The volume per atom of CoPdSi2 (P2_1) depends on the biaxial strain in the (001) plane. We look for the biaxial strain in the (001) plane that gives 12.67 Å³, within 0.01 Å³. For this we run PBE calculations in VASP. The calculations can be done only at -0.5, 0, +0.5 and +1 %.

We start at 0 %. The result is 12.58 Å³.

Our value is too low. It is known that stretching a crystal usually gives it more volume. This points to +1 % as the next setting. With +1 %, the value is 12.67 Å³.

The search ends here. At +1 % the value is 12.67 Å³, which meets the target of 12.67 Å³. It took two runs.